### Finding the thickness of a film with (10-10) faces at which V2AlC (P6_3/mmc) reaches a target mean nearest-neighbour distance

Calculations with PET-OMAD-S in UPET 0.3.1 are used to find the thickness of a film with (10-10) faces at which the mean nearest-neighbour distance of V2AlC (P6_3/mmc) equals 2.1415 Å to within 0.0010 Å. Within this work, runs are possible at 5, 7.5, 10 and 12.5 Å and at no other settings.

Starting at 10 Å, the calculation gives 2.1481 Å. This is too high, and a single run does not show which way to go, so a second run is made at 7.5 Å. It gives 2.1414 Å. The tolerance is satisfied at this point, which concludes the search.